Calculations at the HSE06@PBE level in GPAW are used here to find, one by one, which of 11 single layers has an ionisation energy of 6.829 eV, within 0.090 eV. All structures come from an earlier relaxation with r2SCAN.

Each candidate's band gap, taken from earlier calculations, appears in the following table.

| candidate | band gap (eV) |
|---|---|
| PdSe2 | 2.131 |
| ZrCl2 | 1.151 |
| TlF | 4.531 |
| Bi2Sb2TeSe5 | 1.074 |
| BiSbS3 | 1.424 |
| Pb8SeS7 | 2.212 |
| Al4GaInTe3Se3 | 2.512 |
| ZrI2 | 0.848 |
| HgI2 | 2.823 |
| Bi | 1.025 |
| ZrBr2 | 1.138 |

Guiding the choice is a rule from earlier results for single layers: a larger band gap mostly comes with a higher ionisation energy.

The search begins with Bi2Sb2TeSe5, which gives 5.858 eV.

The value lies below the target. A candidate with a larger band gap is needed. PdSe2, at 2.131 eV, gives 6.046 eV.

Too low. Next is HgI2, whose band gap of 2.823 eV is larger, with a result of 6.818 eV.

Here the result is within the tolerance around the target 6.829 eV, so this is the crystal sought.